The search covers 12 crystals that contain silicon. Debye temperature is calculated successively with PET-MAD-S 1.6 in UPET until a value within 10 K of 620 K is found.

The table lists the volume per atom of every candidate, taken from earlier calculations.

```
candidate   structure  volume per atom (Å³)
Ti3TaSi4           Pm                14.785
SiGe3Sn2         P3m1                26.380
ZrHf3Si4C8         Cm                12.696
ZrTaSi2          R-3m                17.947
SiSn2Pb         P-4m2                32.552
V2SiS2N2        P-6m2                11.481
Si9Ge2Sn         Fmm2                22.825
HfSi3Ge2N8         Cc                12.019
TaWSi2Ge2        P4mm                14.616
Hf2SiN4         I-42d                12.183
Pd4Si3Ge           Pm                15.105
WSiGe            Cmmm                14.199
```

For crystals that contain silicon, earlier results indicate that the Debye temperature is mostly lower where the volume per atom is larger. Candidates are selected accordingly. WSiGe is calculated first. Result: 503 K. This is too low, so a crystal with a smaller volume per atom is next: V2SiS2N2, with 11.481 Å³. It gives 804 K. A straight line through the last two results puts the target at a volume per atom of about 13.143 Å³. Of the candidates left, ZrHf3Si4C8 comes nearest, at 12.696 Å³, and it gives 421 K. Since the value is below the target, HfSi3Ge2N8 is chosen for its smaller volume per atom (12.019 Å³). Result: 621 K. This crystal fits the search, which ends after four runs.